Here the strain along [110] under uniaxial stress is varied until the calculated transverse strain of K2S (antifluorite) lies within 0.1 % of 0.3 %. All runs use PBEsol in Quantum ESPRESSO 7.5. Calculations are limited to a fixed set of settings, namely -1.5, -0.75, +0.75 and +1.5 %.

The first run, at +1.5 %, gives -0.4 %. The value obtained so far is too low. Because a crystal that is stretched in one direction usually shrinks across it, the search moves to +0.75 %, which gives -0.2 %.

Since the last change helped but fell short, the setting is pushed further to -0.75 %. The result there is 0.2 %. This meets the target within the allowed tolerance, and the search ends with three runs in total.